**Results of the lattice parameter a search over crystals of space group P-3m1 that contain tellurium**

The question was which of 12 crystals of space group P-3m1 that contain tellurium has a lattice parameter a of 4.1803 Å, within 0.0300 Å. I calculated the lattice parameter a one candidate at a time with LDA in CP2K 2026.2.

Here are the known values of the mean atomic mass for all the candidates.

```json
[
  {"candidate": "Ge2As2Te5", "mean atomic mass (u)": 103.7},
  {"candidate": "Mo2TeS3", "mean atomic mass (u)": 69.3},
  {"candidate": "SnPb2Te2S", "mean atomic mass (u)": 136.7},
  {"candidate": "SbAs2Te2S", "mean atomic mass (u)": 93.1},
  {"candidate": "Ga2GeBi2Te7", "mean atomic mass (u)": 126.9},
  {"candidate": "SbTe", "mean atomic mass (u)": 124.7},
  {"candidate": "CdPb2Te2S", "mean atomic mass (u)": 135.7},
  {"candidate": "In2GeBi2Te7", "mean atomic mass (u)": 134.5},
  {"candidate": "TiTeSe", "mean atomic mass (u)": 84.8},
  {"candidate": "MgMnTe2", "mean atomic mass (u)": 83.6},
  {"candidate": "Mo2Te3Se", "mean atomic mass (u)": 108.9},
  {"candidate": "Al2Ge2Te5", "mean atomic mass (u)": 93.0}
]
```

To choose, I relied on what earlier results show for crystals of space group P-3m1 that contain tellurium: where the mean atomic mass is higher, the lattice parameter a is mostly larger too.

Starting with Mo2TeS3, I got a lattice parameter a of 3.2215 Å. Too low, so I picked Ga2GeBi2Te7, whose mean atomic mass of 126.9 u is higher. Its result was 4.1748 Å. Since this is within the tolerance, this crystal is the answer, found after two runs.